Calculations with PBE in Quantum ESPRESSO determine the biaxial strain in the (001) plane at which the strain normal to the plane of MgO (rock salt) comes to -0.54 %, within 0.10 %. The available settings are limited to -1.6, -0.8, +0.8 and +1.6 %.

At -0.8 %, the first result is 0.55 %.

So far the value was too high. The next setting, +0.8 %, lies on the side indicated by the fact that a crystal that is stretched in a plane usually gets thinner across it. Its result was -0.52 %. With -0.52 % at +0.8 %, the target of -0.54 % is met after two runs.